Setting the maximum zone-centre phonon frequency without LO shift of SiGe (P-6m2) by biaxial strain in the (10-10) plane

For SiGe (P-6m2), we look for the biaxial strain in the (10-10) plane that brings the maximum zone-centre phonon frequency without LO shift to 477.20 cm⁻¹, to within 0.90 cm⁻¹, using r2SCAN calculations in VASP. For this, the options are -1.5, -1, -0.5 and 0 %, with nothing outside that list.

The search opens with a run at 0 %. The result is 471.19 cm⁻¹. Run one used an extreme setting, and its value was too low. That leaves settings on one side only, and −0.5 % comes next, giving 477.24 cm⁻¹.

This is close enough to 477.20 cm⁻¹, and the search ends. To hit 477.20 cm⁻¹ exactly, interpolation between the runs suggests about −0.497 %.